At which pressure does the Fermi velocity of Bi (Pm-3m) come to 16.9 ×10⁵ m/s, within 0.1 ×10⁵ m/s? I answered this with PBE calculations in VASP. The settings are limited to 0, 1, 2 and 3 GPa, so any run has to use one of them.

The first run, at 0 GPa, gave 16.3 ×10⁵ m/s.

My first run used a setting at one end of the available range, and its value was already too low. That left only the settings on one side, so I ran 1 GPa next, which gave 16.6 ×10⁵ m/s.

A straight line through the last two runs reaches the target at about 2.0 GPa. The nearest setting available is 2 GPa, and it gave 16.9 ×10⁵ m/s.

Since this lies within the tolerance, no further runs were needed. The search took three runs in total.